The change in volume per atom of ZrTiTa2Si4 (Pmmm) as a function of pressure

At which pressure does the change in volume per atom of ZrTiTa2Si4 (Pmmm) reach −0.98 %, within 0.10 %? This is answered by calculations with PET-OMat-S in UPET. Only the settings 1.5, 3, 4.5 and 6 GPa can be computed.

Starting at 4.5 GPa, the calculation gives −2.91 %. The result falls short of the target, but from one run alone the direction of change is unknown. A second run at 3 GPa gives −1.97 %. The last two results, joined by a straight line, meet the target at about 1.4 GPa. At 1.5 GPa, the available setting closest to this, the result is −1.00 %. This is within the tolerance, so the search ends.